To find the strain along [001] under uniaxial stress at which Ga3Ni5 (Cmmm) has a transverse strain of 0.411 %, within 0.070 %, a series of r2SCAN calculations was run in VASP 6.6.1. Runs can be performed at -2, -1, +1 and +2 %, and at no settings in between.

We start at +2 %, where the calculation yields -0.696 %. At this point the result is too low. It is known that a crystal that is stretched in one direction usually shrinks across it. This points the search toward -1 %, where the value is 0.386 %. The value is close enough to the target, and the search ends after two runs.